The Fermi velocity of CuSe (P4/nmm) is to be brought to 4.64 ×10⁵ m/s, with a tolerance of 0.01 ×10⁵ m/s, by varying the biaxial strain in the (001) plane. All values are obtained from PBE+D3(BJ) calculations in GPAW. The settings at which a calculation may be performed are restricted to 0, +0.8, +1.6 and +2.4 %.

The search is begun at 0 %, where 4.71 ×10⁵ m/s is found. The first run was made at the extreme setting, and the value obtained is too high. Only settings on one side remain, so +1.6 % is taken next. It gives 4.54 ×10⁵ m/s. Drawing a straight line through the two most recent results places the target at about +0.66 %. The calculation is carried out at +0.8 %, the setting closest to this, giving 4.63 ×10⁵ m/s. The required value, 4.64 ×10⁵ m/s, is reproduced within the tolerance, and the search is concluded.

The runs are collected in the following table, in the order in which they were made.

| strain (%) | mean Fermi velocity (×10⁵ m/s) |
|---|---|
| 0 | 4.71 |
| 1.6 | 4.54 |
| 0.8 | 4.63 |